Target: a band gap of 0.600 eV for GeSnTeSe (Pm), within 0.004 eV. Setting varied: strain along [010] under uniaxial stress. Method: GLLB-SC in GPAW. The structures used here come from an earlier relaxation with rev-vdW-DF2. Values are available at -0.8, 0, +0.8 and +1.6 %. Other settings have no entries.

First run: at 0 %, 0.620 eV. The result is above the target. A second run at +1.6 % shows the direction. It gives 0.687 eV. A linear estimate places the target at about -0.48 %. So the next run is at -0.8 %, which gives 0.600 eV. The target is met within the tolerance. The search ends after three runs.